We now use tblite 0.8.0 and GFN1-xTB to find out at what pressure the volume per atom of Al2AsP (R3m) comes to 21.29 Å³, allowing a tolerance of 0.09 Å³. Runs are possible at 0, 1.5, 3 and 6 GPa, and at no other settings in between or beyond these.

Our first calculation is at 0 GPa. The result is 21.45 Å³.

With the value currently too high, we can use the fact that pressure lowers the volume per atom. This points us to 1.5 GPa, which gives 21.01 Å³.

The search stops here without a setting that works. For 0 GPa and 1.5 GPa, which sit side by side among the available settings, the results lie either side of 21.29 Å³ but both fall outside the tolerance. The better of the two is 0 GPa, at 21.45 Å³. A straight line between them crosses the target at about 0.5 GPa.